Calculations with PBE, run in Quantum ESPRESSO, were used to find the biaxial strain in the (0001) plane that brings the band gap of AlN (wurtzite) to 3.71 eV, allowing a deviation of 0.03 eV. Calculations for this entry are available only at -1.5, -0.75, 0, +0.75 and +1.5 %.

The first run, at 0 %, gives 4.01 eV. Since the result is too high and one run cannot indicate the direction, +0.75 % is tried next, with the result 3.86 eV.

A straight line through the last two runs reaches the target at about +1.50 %. The nearest available setting is +1.5 %, which gives 3.71 eV. The result lies within the allowed deviation from the target, so the search ends after three runs.